# Selecting from crystals of three elements by effective electron mass

To find a crystal among 14 crystals of three elements with an effective electron mass of 0.32 mₑ, within 0.02 mₑ, the candidates were calculated one by one with PBEsol, using ABINIT. Values of the minimum direct gap for all candidates came from earlier calculations and are shown below.

| candidate | structure | minimum direct gap (eV) |
|---|---|---|
| Al2InN3 | P3m1 | 1.118 |
| YBiO4 | C2/c | 0.758 |
| HfTi3O8 | C222 | 2.309 |
| Na2SnO3 | Cmcm | 2.059 |
| GaIn2P3 | I-4m2 | 0.745 |
| LuBiO4 | C2/c | 0.515 |
| SnSiO4 | C2 | 3.036 |
| Al2InSb3 | P3m1 | 0.654 |
| GaBP2 | R3m | 1.210 |
| Sc5InN6 | P-6m2 | 1.391 |
| SnSiO4 | F-43m | 2.927 |
| Cs4SnS4 | P-43m | 2.314 |
| Ga3As2P | I-4m2 | 0.826 |
| B3P2N | Imm2 | 0.905 |

The choice was guided by earlier results for crystals of three elements, in which a larger minimum direct gap mostly went with a larger effective electron mass.

The calculation for Cs4SnS4, the first candidate, gave 0.52 mₑ. The value exceeded the target, and Sc5InN6, whose minimum direct gap of 1.391 eV was smaller, was calculated next. It gave 0.58 mₑ. With Sc5InN6, the value moved further from the target, against expectation. This indicated that other factors besides the minimum direct gap played a part, and the search continued. To bring the value down, the search moved to a smaller minimum direct gap: LuBiO4, with 0.515 eV, gave 0.24 mₑ. From the last two results, a straight line suggested a minimum direct gap of about 0.721 eV. Among those left, GaIn2P3 was nearest at 0.745 eV, and its result was 0.07 mₑ. Against the rule of thumb, the result for GaIn2P3 lay further from the target than before. The minimum direct gap therefore did not account for everything, and the search proceeded. To bring the value up, the search moved to a larger minimum direct gap: GaBP2, with 1.210 eV, gave 0.31 mₑ. With this result the crystal being looked for had been found, after five runs.